# Screening crystals that contain hafnium for a target volume per atom

There are 11 crystals that contain hafnium to choose from. The aim is a volume per atom of 25.416 Å³, within 0.600 Å³. Candidates are calculated one after the other with PBEsol in GPAW.

For every candidate, the mean atomic mass is known beforehand. The following table gives it.

```
candidate            mean atomic mass (u)
YHf (C2/m)                         133.70
Hf2TiV2N5 (Immm)                    57.68
HfTiSe4 (I4_1/amd)                  90.37
Hf3Co4Ni2Si6 (F222)                 70.47
Hf2TaNbN4 (Pmm2)                    85.86
Cs4HfPbCl12 (R-3m)                  74.60
HfNb3Ge4 (Pmmn)                     93.47
HfSi2 (Cmcm)                        78.22
NaLaHf2O6 (I-42m)                   61.49
Sr2HfSnO6 (P4/mcc)                  56.84
HfTiV2Si4 (Pmmm)                    55.07
```

We use a rule from earlier results for crystals that contain hafnium. In these crystals, the volume per atom mostly rises with the mean atomic mass. So a higher mean atomic mass points to a larger volume per atom.

1. The first crystal tried is NaLaHf2O6. The result is 13.232 Å³.
2. This result is too low. A crystal with a higher mean atomic mass is tried next. That is HfNb3Ge4, with a mean atomic mass of 93.47 u. It gives 16.884 Å³.
3. The value is too low. We therefore choose a crystal with a higher mean atomic mass. That crystal is YHf, with 133.70 u. It gives 25.482 Å³.

This is within the tolerance of the target. This crystal is the one we were looking for.